Which of 8 crystals of space group P2 has a maximum zone-centre phonon frequency without LO shift of 453 cm⁻¹, within 30 cm⁻¹? The maximum zone-centre phonon frequency without LO shift is calculated with PBEsol in the unnamed plane-wave code, one candidate at a time.

Known mean atomic mass of the candidates:

```
candidate,mean atomic mass (u)
TiVWSi6,50.1
SiCO4,17.3
SnSiO4,35.1
Na6WSnO8,35.5
SnCO4,32.5
ZrTiWSi6,54.6
Sc2TaNbO8,41.0
GeCO4,24.8
```

For crystals of space group P2, earlier results link a higher mean atomic mass mostly to a lower maximum zone-centre phonon frequency without LO shift. The search uses this to choose candidates.

For Na6WSnO8, the first candidate, the maximum zone-centre phonon frequency without LO shift is 774 cm⁻¹. Since the value is too high, the search moves to a higher mean atomic mass: TiVWSi6 (50.1 u), giving 438 cm⁻¹. This crystal meets the target 453 cm⁻¹ within the tolerance and ends the search after two runs.